The task is to find the strain along [110] under uniaxial stress at which the mean nearest-neighbour distance of Si4GeC5 (I-4m2) reaches 1.876 Å, within 0.001 Å. LDA calculations in CP2K 2026.2 provide the answer. The available runs cover -2.4, -1.2, 0, +1.2 and +2.4 % and no settings in between.

A first calculation at +2.4 % returns 1.888 Å. The current result is too high, and stretching a crystal usually moves its atoms apart. The search therefore tries 0 % next and obtains 1.880 Å. A straight line through the last two runs reaches the target at about -1.2 %. The nearest available setting is -1.2 %, which gives 1.876 Å. The result lies within the tolerance, which ends the search after three runs.